One candidate at a time, rigid-ion Morse calculations in LAMMPS 22 Jul 2025 give the mean nearest-neighbour distance of 11 crystals that contain silicon, until one reaches 1.68 Å within 0.01 Å.

For all candidates, the mean atomic mass is known beforehand:

```
candidate,structure,mean atomic mass (u)
Si4GeSnO12,C2,27.54
Al4SiO8,C2/m,20.31
SnSiO4,F222,35.13
TiSi2SnO8,Cmmm,29.23
ZrSi2SnO8,Pmmm,32.84
SiO2,C222_1,20.03
ZrSi2GeO8,P3m1,29.00
TiSiO4,Pmc2_1,23.32
SiGeO4,P6_3mc,27.45
SiGeSn2O8,Cmm2,38.84
Mg2Zn2SiGeO8,Imm2,29.15
```

In crystals that contain silicon, the mean nearest-neighbour distance is mostly larger when the mean atomic mass is higher, as earlier results show. The search uses this trend to pick candidates.

1. The first candidate is TiSi2SnO8, with a mean nearest-neighbour distance of 1.84 Å.
2. The result is too high, so the next candidate has a lower mean atomic mass: Al4SiO8, with 20.31 u. It gives 1.73 Å.
3. With the value too high, SiO2 follows, with a lower mean atomic mass of 20.03 u. It yields 1.60 Å.

The search ends without a match. Based on the results so far and the rule that guided the search, the wanted crystal should have a mean atomic mass between 20.03 u and 20.31 u, but none of the untried candidates falls in this range. The closest result came from Al4SiO8, with 1.73 Å.